The goal here is to find, among 11 crystals that contain hafnium, one with a formation energy of -3.36 eV/atom, within 0.10 eV/atom. Candidates were calculated one after another with PBEsol in GPAW. Below, each candidate is listed with its volume per atom as found in earlier calculations.

```
candidate          volume per atom (Å³)
HfSi5Ge6 (P-4m2)                  22.46
HfTiO4 (Cmmm)                     11.46
HfNbO4 (I-4m2)                    13.43
Zr2HfTiO8 (P-42m)                 10.68
Zr3HfC4 (Pm-3m)                   12.58
Hf4WC5 (Immm)                     11.78
ZrHfAlFe (F-43m)                  16.41
Hf2SiSnO8 (Imm2)                  11.27
Cs2HfS3 (P2_1/m)                  28.50
ZrHfSiGe (P4/mmm)                 19.24
HfSiGeO6 (P2)                     18.32
```

The choice is guided by earlier results for crystals that contain hafnium. In these, crystals with a larger volume per atom mostly also have a higher formation energy.

Starting with HfSiGeO6, the calculated formation energy is -2.49 eV/atom. The result lies above the target. We therefore moved to a smaller volume per atom and tried HfNbO4 (13.43 Å³), which gives -2.98 eV/atom. Too high, so we looked for a smaller volume per atom. The choice is Hf4WC5, whose volume per atom is 11.78 Å³, and the result is -0.79 eV/atom. The result for Hf4WC5 moved away from the target, against the rule of thumb, so the volume per atom is not all that matters. The search continues. Since the value is too high, the next candidate should have a smaller volume per atom. That is Zr2HfTiO8, at 10.68 Å³, and it yields -3.42 eV/atom. That settles it. This crystal is the one looked for, after four runs in total.